Candidates for a given maximum zone-centre phonon frequency without LO shift from crystals that contain silicon

We look for a crystal among 12 crystals that contain silicon whose maximum zone-centre phonon frequency without LO shift is 500.11 cm⁻¹, to within 30.00 cm⁻¹. Each candidate is calculated in turn, using PBEsol in the unnamed code. For every candidate, the mean atomic mass is known in advance. It is listed below.

| candidate | mean atomic mass (u) |
|---|---|
| Si13C (R3) | 26.9 |
| NbSi2 (P6_222) | 49.7 |
| Si7Ge (R3m) | 33.7 |
| TiSiN2 (P4/nmm) | 26.0 |
| Si5C7 (C2) | 18.7 |
| Hf4Si3Ge (P2/m) | 108.9 |
| CaZnSi2O6 (C2/c) | 25.8 |
| MoSiGe (F222) | 65.6 |
| Nb2NiSi2 (Immm) | 60.1 |
| Au2HgSiTe4 (I-42m) | 141.6 |
| TiSiO4 (P-3m1) | 23.3 |
| SiGe2PbO8 (P3m1) | 42.4 |

The choice of candidates follows a trend seen in earlier results for crystals that contain silicon. In these, a higher mean atomic mass usually comes with a lower maximum zone-centre phonon frequency without LO shift. The search begins with CaZnSi2O6, which gives a maximum zone-centre phonon frequency without LO shift of 1023.43 cm⁻¹. Too high, so we move to a higher mean atomic mass. The candidate is MoSiGe, at 65.6 u. The calculation yields 362.33 cm⁻¹. From a linear estimate through the last two points, the target lies at a mean atomic mass of about 57.3 u. Nb2NiSi2, at 60.1 u, comes closest and returns 488.73 cm⁻¹. This is the crystal that was looked for. No further candidates need to be checked.